The aim was a lattice parameter a of 4.1812 Å for ScN (rock salt), within 0.0200 Å, by varying the share of Sc replaced by Al. Calculations used PBEsol in Quantum ESPRESSO. Only 0, 25, 50, 75 and 100 % are available as settings for the runs.

The first run, at 0 %, gives 4.4648 Å. An extreme setting was tried first. It gave a value that was too high, which left settings on one side only. The second run, with 50 %, gave 4.2975 Å.

From a straight line through the last two results, the target lies at about 85 %. At 75 %, the closest setting, the value is 4.1869 Å. This is within the tolerance, and the search ends.